The task is to find which of 11 antimony-doped crystals has a change in volume per atom of 2.3 %, within 0.2 %. We shall calculate the change in volume per atom with SevenNet-l3i5 in SevenNet, taking one candidate after another. Here is the distance to the site's neighbours of each candidate, as found in earlier calculations.

| candidate | crystal structure | defect | mean distance to neighbours (Å) |
|---|---|---|---|
| ZnHg4Te5 | R3m | Sb-doped, cell of 30 atoms | 2.77 |
| Ti6Sn2B | P-62m | Sb-doped, cell of 27 atoms | 2.82 |
| Si3N4 | P31c | Sb-doped, cell of 28 atoms | 2.00 |
| RbNiCl3 | P6_3/mmc | Sb-doped, cell of 30 atoms | 2.64 |
| BaTe | rock salt | Sb-doped, cell of 32 atoms | 3.50 |
| WSiGe | C2/m | Sb-doped, cell of 36 atoms | 2.78 |
| Ru3PbO8 | C2/m | Sb-doped, cell of 24 atoms | 2.01 |
| Si2Ge | P-3m1 | Sb-doped, cell of 24 atoms | 2.61 |
| MgCd2Te3 | P3m1 | Sb-doped, cell of 24 atoms | 2.80 |
| ZnCd2S3 | P3m1 | Sb-doped, cell of 24 atoms | 2.76 |
| SiGeSn2O8 | Cmmm | Sb-doped, cell of 48 atoms | 2.02 |

For antimony-doped crystals, earlier results suggest that the change in volume per atom is mostly smaller where the distance to the site's neighbours is larger. This is our guide in choosing the next candidate.

Our first calculation is for Sb-doped BaTe, and it gives 0.4 %. That falls short of the target, so we choose a candidate with a smaller distance to the site's neighbours, namely Sb-doped Ti6Sn2B at 2.82 Å. The calculation gives −0.1 %. For Sb-doped Ti6Sn2B, the result moved away from the target, not towards it. The distance to the site's neighbours clearly does not tell the whole story, so the search goes on. We are below the target, so we go to Sb-doped SiGeSn2O8, whose distance to the site's neighbours is smaller at 2.02 Å. This gives 2.3 %. That is close enough to the target of 2.3 %, so the search ends with this crystal.